### Sn3Se5S (P3m1): finding the strain along [0001] under uniaxial stress that gives a chosen minimum direct gap

For Sn3Se5S (P3m1), the minimum direct gap depends on the strain along [0001] under uniaxial stress. Runs with PBE in VASP are used to find where it equals 0.777 eV, within 0.008 eV. The calculations start from structures relaxed with another method, PBE+D3(BJ). Calculations can be run only at the settings -4.5, -3, -1.5 and 0 %.

Starting at 0 %, we obtain 0.798 eV. With the first run at the edge of the range and its value too high, one side of the range is closed. The next run is at -1.5 %. Its value is 0.777 eV. This value is close enough to the target of 0.777 eV. No further run is needed.